The question here is which strain along [0001] under uniaxial stress gives VTe2 (CdI2 type) a density of 7.231 g/cm³, to within 0.006 g/cm³. Calculations with PBE+D3(BJ), run in GPAW, are used to answer it. The possible settings for a run are limited to 0, +1, +2 and +3 %, so the answer has to be found among these values.

A first calculation at 0 % returns 7.274 g/cm³. The present result is too high, and stretching a crystal usually lowers its density. This points to +1 % as the next setting. There the value comes out at 7.233 g/cm³. The result lies close enough to the target of 7.231 g/cm³, and the search stops after two runs.